# Finding the shear strain between [001] and [110] that gives C (diamond) a chosen maximum zone-centre phonon frequency without LO shift

The task is to find the shear strain between [001] and [110] at which the maximum zone-centre phonon frequency without LO shift of C (diamond) reaches 1343.70 cm⁻¹, within 2.00 cm⁻¹. Calculations with GFN1-xTB in tblite 0.8.0 answer it. Settings are fixed in advance. They are 0, +1.12, +2.25 and +3.38 %, and runs are possible at these only.

At 0 %, the first calculation gives 1319.58 cm⁻¹.

No setting lies past the one used first. That first value was too low. The search can therefore move in one direction only. It moves to +2.25 %, which gives 1342.39 cm⁻¹.

The result meets the target of 1343.70 cm⁻¹ within the tolerance. The search stops after two runs.